## Searching among crystals of space group C2/m for a crystal with a chosen band gap

Among 11 crystals of space group C2/m, one with a band gap of 3.8 eV within 0.1 eV is sought. The calculations use GLLB-SC in GPAW, one candidate at a time. As input, the calculations used structures previously relaxed with PBE.

Known values of mean atomic mass for the candidates are collected below.

| candidate | mean atomic mass (u) |
|---|---|
| MgZnO2 | 30.42 |
| TiO2 | 26.62 |
| Ti3SiO8 | 24.97 |
| Mg3Zn2Be3S8 | 30.45 |
| Li2AlGaO4 | 21.82 |
| ZnPtSe2 | 104.60 |
| Mg3Zn2O5 | 28.37 |
| Ca4AsPI2 | 65.00 |
| Ti3Bi4O12 | 61.66 |
| HfTi3O8 | 37.51 |
| Bi4PClO4 | 96.63 |

Guiding the choice is a rule from earlier results for crystals of space group C2/m: as mean atomic mass rises, band gap mostly falls.

The search begins with TiO2, which gives 4.9 eV. Since the result is too high, HfTi3O8 is chosen next for its higher mean atomic mass of 37.51 u, and it gives 3.9 eV. That matches 3.8 eV closely enough, so the search stops after two runs.